We determine the biaxial strain in the (001) plane for which the density of SiO2 (rutile) comes to 4.029 g/cm³, within 0.020 g/cm³, by a sequence of calculations with PET-OMat-S in UPET 0.3.1. At settings other than -3, -1.5, 0, +1.5 and +3 %, no runs could be done.

The search begins at 0 %, where the result is 4.131 g/cm³. The current result is too high, and stretching a crystal usually lowers its density. This fixes the side on which the next setting is chosen. At +1.5 % the calculation gives 4.040 g/cm³. With this value the tolerance is met, and the search is complete.